## Biaxial strain in the (001) plane and the volume per atom of NbCl3O (P4_2/mnm)

The question addressed here is at which biaxial strain in the (001) plane the volume per atom of NbCl3O (P4_2/mnm) comes to 20.75 Å³, allowing a deviation of 0.10 Å³. Calculations with PET-OMAD-S+D3(BJ), run in UPET 0.3.1, are used to answer it. Calculations in this data set can be run only at -3.6, -2.4, -1.2 and 0 %, and no intermediate settings are available.

A first calculation at 0 % returns 21.45 Å³. The value so far was too high, and since stretching a crystal usually gives it more volume, the search moved to -2.4 %, which gave 20.48 Å³. From a straight line through the previous two points, the target should lie at about -1.7 %. The run at -1.2 %, the closest setting available, returns 20.97 Å³. Between the neighbouring settings -2.4 % and -1.2 % the result passes the target of 20.75 Å³, but neither of them lands within the tolerance, and no setting satisfies the search. The nearest result belongs to -1.2 %, with 20.97 Å³. Interpolating linearly between the two gives an estimate of about -1.7 %.